**Which of the crystals that contain lead meets a target mean nearest-neighbour distance**

Among 13 crystals that contain lead, one with a mean nearest-neighbour distance of 2.9241 Å within 0.0400 Å is the goal. We compute the mean nearest-neighbour distance candidate by candidate with PET-MAD-S 1.6 in UPET 0.3.1.

The following table gives the known mean atomic mass of all candidates.

| candidate | mean atomic mass (u) |
|---|---|
| Zn5PbTe5Se (P3m1) | 104 |
| Hf2Si3PbN8 (C2) | 54 |
| Pb8Te4Se3S (I4/mmm) | 152 |
| AlGePbH (P3m1) | 77 |
| Sn3PbF8 (Pm-3m) | 60 |
| SnPbSb2 (P-6m2) | 142 |
| Si3Sn4Pb9 (P3m1) | 151 |
| Ca3Hf3Pb2C2 (P-4m2) | 109 |
| MgPbF4 (Pmn2_1) | 51 |
| PbSb2O6 (P-31m) | 61 |
| La2Au2GePb (P3m1) | 159 |
| La2AgAu4Pb (R-3m) | 173 |
| Ge2PbS3 (P-3m1) | 75 |

For crystals that contain lead, earlier results link a higher mean atomic mass to a larger mean nearest-neighbour distance in most cases, and the search relies on this link.

The search starts with Si3Sn4Pb9, whose mean nearest-neighbour distance comes out at 2.7813 Å. Since the value is too low, the search moves to La2AgAu4Pb, whose mean atomic mass is higher at 173 u. Its result is 3.0353 Å. A linear estimate calls for a mean atomic mass of about 163 u. The nearest candidate still untried is La2Au2GePb, at 159 u, and its result is 2.8986 Å. This meets the target of 2.9241 Å, so this crystal is the one sought.